Target: a density of 4.52 g/cm³ for Ti6Si2B (P-62m), within 0.01 g/cm³. Variable: biaxial strain in the (0001) plane. Method: r2SCAN in the unnamed plane-wave code. Only the following settings are available: -0.8, 0, +0.8 and +1.6 %.

Start at 0 %. Result: 4.48 g/cm³.

Because stretching a crystal usually lowers its density and the current value is too low, the next setting to try is -0.8 %. This yields 4.52 g/cm³. The target was 4.52 g/cm³. This result is within the tolerance, so the search ends.